For Tl2BiSb (P4/mmm), we are looking for the strain along [001] under uniaxial stress that gives a volume per atom of 29.228 Å³ within 0.020 Å³. Each run is a PBEsol calculation in VASP 6.6.1. We can carry out the calculations at -2, -1, 0, +1 and +2 %, and at no other settings.

At 0 %, the starting point, the result is 29.056 Å³. Our current value is too low, and stretching a crystal usually gives it more volume. That tells us which side to search, so the next setting was +2 %, giving 29.236 Å³. With that inside the tolerance, we can stop. The search used two runs altogether. Between the runs, the value would hit exactly 29.228 Å³ at roughly +1.91 %, going by interpolation.